Picking a crystal by maximum zone-centre phonon frequency without LO shift from crystals that contain zinc

Aim: find which of 10 crystals that contain zinc reaches a maximum zone-centre phonon frequency without LO shift of 294 cm⁻¹, give or take 20 cm⁻¹. Method PBEsol, program VASP, one crystal at a time. From earlier calculations I already have the bulk modulus of each candidate:

```
candidate,bulk modulus (GPa)
Mg3ZnO4 (C2/m),166.87
Zn3CdTe3Se (Pmm2),50.90
Zn2BeS3 (P3m1),83.49
NaZn2 (cubic Laves),42.87
Zn3CdSe2S2 (R3m),66.92
Zn5CdTe5S (P3m1),50.52
MgZnCd2Te4 (Pm),41.81
Mg2ZnCdS4 (R-3m),84.28
MgZn4O5 (I-4m2),140.03
BaZnC2O6 (R-3m),84.82
```

I go by a trend from earlier results for crystals that contain zinc: the ones with a higher bulk modulus mostly also have a higher maximum zone-centre phonon frequency without LO shift. Run 1 is Zn2BeS3, giving 586 cm⁻¹. Too high. I switch to a lower bulk modulus, choosing Zn5CdTe5S at 50.52 GPa: 306 cm⁻¹. This is the crystal sought. Search finished after two runs.